# The elastic constant C12 of crystals of space group Fm-3m that contain oxygen and a search for a chosen value

Suppose we want a crystal with an elastic constant C12 of 57.1 GPa, give or take 2.0 GPa, among 9 crystals of space group Fm-3m that contain oxygen. We calculate the elastic constant C12 of the candidates one by one with PET-MAD-S 1.6, using UPET. Before starting, it helps to look at the volume per atom of the candidates, which earlier calculations have already provided.

```
candidate,volume per atom (Å³)
Ba2CaMoO6,14.732
Sr2VAlO6,10.928
Sr2MgWO6,12.371
Ba2LaTaO6,16.356
Ba2YTaO6,15.120
Ba2VGaO6,12.294
Sr2CaMoO6,14.018
Ba2TaBiO6,15.886
Ba2MgWO6,13.319
```

Our choice was guided by earlier results for crystals of space group Fm-3m that contain oxygen, which show that those with a larger volume per atom mostly have a lower elastic constant C12. The calculation for Sr2MgWO6, the first candidate, gives 79.2 GPa. We need to bring the value down, so the next crystal should have a larger volume per atom. We pick Sr2CaMoO6 (14.018 Å³) and get 56.9 GPa. The calculation for Sr2CaMoO6 gives 56.9 GPa, which meets the target. We needed two runs in all.